For In2PO5 (P-1) I look for the share of In replaced by Al that brings the mean nearest-neighbour distance to 1.6842 Å, give or take 0.0060 Å, using SevenNet-l3i5+D3(BJ) in SevenNet 0.13.0. The settings available to me are 0, 25, 50, 75 and 100 %, and no others.

I start at 25 %, which gives 1.7070 Å. The value is above the target, but one point is not enough to know which way to go. At 50 % I get 1.6873 Å. That is inside the tolerance, and I need no further runs.